One of 11 crystals of space group Pmmm that contain silicon is wanted whose volume per atom is 12.802 Å³ within 0.200 Å³. The volume per atom comes from PBEsol runs in VASP, one crystal per run.

The candidates and their known mean atomic mass:

| candidate | mean atomic mass (u) |
|---|---|
| Fe3NiSi8 | 37.58 |
| TiTaSi2 | 71.25 |
| NbVSi2 | 50.00 |
| ZrTi7Si8 | 40.69 |
| TaCoSi2 | 74.01 |
| TiSi2SnO8 | 29.23 |
| ZrTaSiGe | 93.22 |
| TiNbV2Si4 | 44.37 |
| HfTiSi2O8 | 34.21 |
| Ti2Ta2Si3Ge | 76.81 |
| ZrTi2NbSi4 | 49.03 |

Guide for the choice: in earlier results for crystals of space group Pmmm that contain silicon, the volume per atom was mostly larger where the mean atomic mass was higher. Starting with ZrTaSiGe, the volume per atom comes out at 16.985 Å³. The result is above the target. We move to a lower mean atomic mass and take NbVSi2 (50.00 u), which gives 14.175 Å³. The value exceeds the target, so the next candidate has a lower mean atomic mass. Fe3NiSi8, at 37.58 u, gives 12.731 Å³. That is the crystal sought. Search complete after three runs.